The search covers 13 crystals that contain lithium. Target: a minimum direct gap of 1.5 eV, within 0.2 eV. Each candidate is calculated in turn, with LDA in Quantum ESPRESSO.

The volume per atom of every candidate is known from earlier calculations. It is listed below.

```
candidate            volume per atom (Å³)
Li3Zn2SbO6 (C2/m)                   9.243
Li3Sb (P6_3/mmc)                   18.318
Li2TiMoO6 (R-3)                     9.556
KLi2BN2 (I4/mmm)                   10.920
LiAlO2 (P4_12_12)                  10.105
Cs2LiSbCl6 (P4/mmm)                27.518
LiH (rock salt)                     7.473
LiF (rock salt)                     7.429
LiNbO3 (R3c)                       10.162
Li7TaS6 (R3)                       16.096
LiSbTe2 (R-3m)                     26.507
LiLaSb2O7 (I-4m2)                  13.227
Li3P (P6_3/mmc)                    13.704
```

For crystals that contain lithium, volume per atom and minimum direct gap tend to move in opposite directions. Earlier results show a larger volume per atom mostly paired with a smaller minimum direct gap. This steers the choice.

First up: LiAlO2, with a calculated minimum direct gap of 4.8 eV. That is too high. The next candidate has a larger volume per atom: Li3Sb, at 18.318 Å³. It gives 1.9 eV. The value lies above the target. A candidate with a larger volume per atom is needed. LiSbTe2, at 26.507 Å³, gives 0.7 eV. The search is complete, with three runs made in total. It did not find the wanted crystal. Its volume per atom should be between 18.318 Å³ and 26.507 Å³, judging by the results and the search rule. The untried candidates all lie outside that range. Li3Sb's result of 1.9 eV was the closest.